At what pressure does the volume per atom of CoCuAg (Imm2) come to 12.563 Å³, within 0.040 Å³? To answer this, we ran calculations with PBEsol in VASP 6.6.1 at a sequence of settings. The calculations could only be carried out at 0, 3, 6 and 9 GPa, so the answer has to be read from these settings.

A first run at 0 GPa yielded 12.914 Å³. The value obtained so far was too high, and since pressure lowers the volume per atom, the search moved to 6 GPa, which gave 12.464 Å³.

The results at 0 GPa and 6 GPa lie on either side of the target, so we continued at 3 GPa, between them, obtaining 12.677 Å³. The settings 3 GPa and 6 GPa are neighbours, and the target of 12.563 Å³ lies between their results, yet both miss it by more than the tolerance allows. The closest result came from 6 GPa, at 12.464 Å³, and a linear interpolation suggests the target would be reached at about 4.6 GPa.